# Selecting from crystals that contain oxygen on the basis of band gap

One at a time, 15 crystals that contain oxygen are calculated with PBE+D3(BJ) in Quantum ESPRESSO 7.5 until one shows a band gap of 3.7 eV, within 0.2 eV. All structures had first been relaxed with PBEsol.

The following table gives the known mean atomic mass of each candidate.

```
candidate          mean atomic mass (u)
Si2GeSnO8 (P-4m2)                 31.29
MgCuO2 (R-3m)                     29.96
Ga2CdO4 (spinel)                  45.12
Si3SnO8 (C2)                      27.58
Zn3CdO4 (Pm)                      46.57
RbKO (P4/nmm)                     46.85
MgAl2O4 (spinel)                  20.32
SiGeO4 (I4_1md)                   27.45
MgSiO3 (C2/m)                     20.08
MgZnO2 (Pmn2_1)                   30.42
KAuO2 (Cmcm)                      67.02
SiGeO4 (P-42_1m)                  27.45
SnO2 (Pccn)                       50.24
Al3GaO6 (R3)                      24.67
MgZn2Be2O5 (Cm)                   25.31
```

The choice is guided by earlier results for crystals that contain oxygen: in these, a higher mean atomic mass mostly comes with a smaller band gap. To begin with, Si2GeSnO8 is calculated and yields 3.4 eV. Since the result is too low, the next candidate has a lower mean atomic mass. This is MgCuO2, at 29.96 u, and it gives 0.0 eV. Here the rule of thumb fails: MgCuO2 moved the result away from the target, and the mean atomic mass is clearly not all that counts. The search proceeds. Next, because the value is too low, comes MgSiO3, whose mean atomic mass of 20.08 u is lower. Its result is 4.7 eV. A straight line through the last two results puts the target at a mean atomic mass of about 22.18 u. Of those left, MgAl2O4 comes nearest (20.32 u), and it gives 5.3 eV. Contrary to the rule of thumb, MgAl2O4 moved the result away from the target. The mean atomic mass therefore does not decide everything, and the search continues. Next, because the value is too high, comes Si3SnO8, whose mean atomic mass of 27.58 u is higher. Its result is 3.6 eV. The crystal thus meets the target within the tolerance, and the search ended.